Which of 11 crystals of space group P4/mmm has a net spin moment per atom of 1.526 μB, within 0.060 μB? The net spin moment per atom is calculated for one candidate at a time with revTPSS in VASP. Structural relaxation preceded the calculations and was done with PBE. The table below lists the density of states near the Fermi level of each candidate, taken from earlier calculations.

```
candidate	DOS within 0.2 eV of the Fermi level (states/eV per atom)
CdCoO2	0.557
InFe2Co	0.714
Ba2RuSnO6	0.258
Al2CoPt	0.311
Ba2TaFeO6	0.209
Fe2CoSi	0.741
Mn2ZnAu	0.515
GaFe2Co	0.657
Mn2ZnCd	0.828
Mn2ZnAg	0.853
Mn2ZnCu	0.798
```

For crystals of space group P4/mmm, earlier results point to a trend: a higher density of states near the Fermi level mostly comes with a larger net spin moment per atom. The choice of candidates follows it. The search begins with Al2CoPt, which gives 0.195 μB. This is too low, so a crystal with a higher density of states near the Fermi level comes next: Mn2ZnCu, whose density of states near the Fermi level is 0.798 states/eV per atom. It gives 1.827 μB. A straight line through the last two results puts the target at a density of states near the Fermi level of about 0.708 states/eV per atom. Of the candidates left, InFe2Co comes nearest (0.714 states/eV per atom), and it gives 1.643 μB. Linear estimate from the last two results: a density of states near the Fermi level of about 0.661 states/eV per atom. Nearest among those left is GaFe2Co with 0.657 states/eV per atom. Its result is 1.557 μB. That is close enough to 1.526 μB, so the search stops after four runs.